### Crystals that contain nitrogen: selection by minimum direct gap

Objective: a minimum direct gap of 2.504 eV ± 0.080 eV among 12 crystals that contain nitrogen. Method: vdW-DF-cx in SIESTA, one candidate per run. The crystal structures were relaxed with PBEsol beforehand. For guidance, the mean atomic mass of each candidate is known and tabulated here.

| candidate | structure | mean atomic mass (u) |
|---|---|---|
| NbNO | P2_1/c | 41 |
| Sc3Al2N5 | R-3m | 26 |
| Si3Ge3N8 | R3 | 30 |
| Sc3In2N5 | R-3m | 43 |
| GaIn3N4 | P6_3mc | 59 |
| YSc2GaN4 | C2/m | 38 |
| CsReN2F2 | C2/c | 64 |
| ScAlN2 | Pmc2_1 | 25 |
| YScGaN3 | Cm | 41 |
| Si5CN8 | I-4 | 19 |
| Sc2AlN3 | C2/c | 26 |
| AlGaIn2N4 | Cm | 48 |

In earlier results for crystals that contain nitrogen, mean atomic masses and minimum direct gaps mostly moved in opposite directions: a higher mean atomic mass, a smaller minimum direct gap. This trend guides the selection here.

First candidate: AlGaIn2N4. Calculated minimum direct gap: 0.965 eV.

Since the result is below target, ScAlN2 is chosen for its lower mean atomic mass of 25 u. It gives 2.298 eV.

A straight line through the last two results puts the target at a mean atomic mass of about 21 u. Of the remaining candidates, Si5CN8 (19 u) is nearest. It gives 2.470 eV.

The search ends here with this crystal. Total: three runs.